# Finding the biaxial strain in its plane that gives MoTe2 (single layer) the wanted film height

The question is at which biaxial strain in its plane the film height of MoTe2 (single layer) reaches 3.475 Å, within 0.007 Å. I answered it with PET-OMat-S calculations in UPET 0.3.1. Keep in mind that runs are only possible at 0, +1.5, +3 and +6 %, so the answer has to be one of those settings.

At 0 %, the first calculation comes out at 3.618 Å.

Since the first run used an extreme setting and its value was too high, the search can only move one way from there. The next run, with +3 %, gave 3.546 Å.

The linear estimate from the last two runs is about +6.0 %. I used the nearest available setting, +6 %, and got 3.477 Å.

Good enough, as it's inside the tolerance, and the search ends there.